Using PBE in the unnamed code, we calculate the effective hole mass of 10 crystals of space group P3m1 that contain selenium one by one until a value of 0.34 mₑ, within 0.01 mₑ, turns up.

We start from the band gap of each candidate, known from earlier calculations:

| candidate | band gap (eV) |
|---|---|
| Mg6TeSe4S | 1.5 |
| Zn4Be4SeS7 | 2.0 |
| Zn4Cd4SeS7 | 1.1 |
| MgZn2SeS2 | 1.7 |
| Mg2ZnCd3Se2S4 | 1.5 |
| Zn3CdSe2S2 | 0.7 |
| Mg2Zn2Cd2Se5S | 1.0 |
| ZnPbTeSe | 0.7 |
| MgZnSe2 | 1.6 |
| Mg2Zn4Se5S | 1.5 |

Earlier results for crystals of space group P3m1 that contain selenium show that those with a larger band gap mostly have a larger effective hole mass. We use this to guide the choice.

Candidate one: Mg2ZnCd3Se2S4. Result: 0.42 mₑ. That result is too high, so a crystal with a smaller band gap comes next: Zn3CdSe2S2, whose band gap is 0.7 eV. It gives 0.34 mₑ. The result is close enough to 0.34 mₑ, so we have found the crystal we were after.